# A search over the shear strain between [010] and [001] for a target mean nearest-neighbour distance in MnFeCo2Ni4 (Pmm2)

The question here is at which shear strain between [010] and [001] the mean nearest-neighbour distance of MnFeCo2Ni4 (Pmm2) reaches 2.4403 Å, within 0.0020 Å. Calculations with PBEsol in the unnamed code answer it. Keep in mind that we can only run the calculations at 0, +1.5, +3 and +4.5 %, so the answer has to be one of those settings.

A first run at 0 % gives 2.4521 Å. Starting at an extreme setting has a useful consequence here: the value was too high, so every remaining candidate lies on the same side. The next run used +3 % and returned 2.4229 Å. A straight line through the last two runs reaches the target at about +1.2 %. The nearest setting available is +1.5 %, which gives 2.4398 Å. That is within the tolerance, so the search stops here.